**A screen of crystals of 5 elements by formation energy**

The candidates are 10 crystals of 5 elements, and the target is a formation energy of -1.852 eV/atom, within 0.090 eV/atom. Calculations with PBEsol in VASP 6.6.1 treat them one at a time.

The table gives the known mean atomic mass of every candidate.

| candidate | structure | mean atomic mass (u) |
|---|---|---|
| ScAlCuAgS4 | I-4 | 46 |
| YSc2AlGa4N8 | I-4m2 | 37 |
| Ge3Sn3TeSe3S2 | Amm2 | 84 |
| SrCa3Ti2Pb2O12 | P-4 | 45 |
| KBe2BO3F2 | R-3c | 17 |
| Li2H6SeSO10 | P1 | 15 |
| AlGaInBiSb4 | Aem2 | 113 |
| Cs4NaTa2AgS8 | F222 | 80 |
| BaSrNbBiO6 | I-4 | 62 |
| Mg5Cd6HgTe6S6 | P31m | 81 |

Among crystals of 5 elements, a higher mean atomic mass mostly goes with a higher formation energy, according to earlier results. The search uses this trend to pick the next candidate. First, BaSrNbBiO6 is calculated, giving a formation energy of -2.578 eV/atom. The value is too low, which points to a higher mean atomic mass. The next candidate, Ge3Sn3TeSe3S2 at 84 u, gives -0.276 eV/atom. The last two results, taken along a straight line, suggest a mean atomic mass of roughly 69 u. Among the candidates left, Cs4NaTa2AgS8 with 80 u is the closest match and gives -1.144 eV/atom. The results so far, read with the rule that directed the search, narrow the mean atomic mass of the wanted crystal to the range from 62 u to 80 u. No candidate not yet computed falls within it, so the search ends here after three runs. The best approach to the target of -1.852 eV/atom was -1.144 eV/atom, obtained for Cs4NaTa2AgS8.